Goal: a band gap of 0.768 eV, within 0.080 eV, among 12 crystals of space group R3m that contain selenium. Method: HSE06 in VASP, applied to one candidate after another. The atomic positions and cells had already been relaxed with PBE. For each candidate, the mean atomic mass is already known:

```json
[
  {"candidate": "Cd2TeSe", "mean atomic mass (u)": 107.85},
  {"candidate": "Mg4TeSe3", "mean atomic mass (u)": 57.72},
  {"candidate": "NaBiTeSe", "mean atomic mass (u)": 109.64},
  {"candidate": "Mg4Se3S", "mean atomic mass (u)": 45.77},
  {"candidate": "MgPbTeSe", "mean atomic mass (u)": 109.52},
  {"candidate": "SrMgTeSe", "mean atomic mass (u)": 79.62},
  {"candidate": "LiGaSe2", "mean atomic mass (u)": 58.65},
  {"candidate": "Tl3Se3N", "mean atomic mass (u)": 123.44},
  {"candidate": "ZnCdTeSe", "mean atomic mass (u)": 96.09},
  {"candidate": "LiAlSe2", "mean atomic mass (u)": 47.97},
  {"candidate": "ZnSnTeSe", "mean atomic mass (u)": 97.67},
  {"candidate": "Hg7Te5Se2", "mean atomic mass (u)": 157.15}
]
```

Earlier results for crystals of space group R3m that contain selenium show a trend. Those with a higher mean atomic mass mostly have a smaller band gap. We use this to guide the choice.

The search begins with Hg7Te5Se2, which gives 0.000 eV. We are below the target. We pick a crystal with a lower mean atomic mass. That is NaBiTeSe, with 109.64 u, and it gives 1.667 eV. Linear estimate from the last two results: mean atomic mass about 135.26 u. Closest remaining candidate Tl3Se3N (123.44 u) gives 0.715 eV. That crystal meets the target of 0.768 eV. The search ends after three runs.